The question was at which biaxial strain in the (0001) plane the mean nearest-neighbour distance of MgGeN2 (R3m) would come to 1.894 Å, with a tolerance of 0.002 Å. Calculations with PET-MAD-S 1.6 in UPET 0.3.1 were used to answer it. Runs could be carried out only at -2.4, -1.2, 0, +1.2 and +2.4 %.

The search began with a run at 0 % and a result of 1.873 Å. The value at that point was too low. Since stretching a crystal usually moves its atoms apart, the next run used +2.4 %, which gave 1.893 Å. This was within the tolerance, and the search ended there.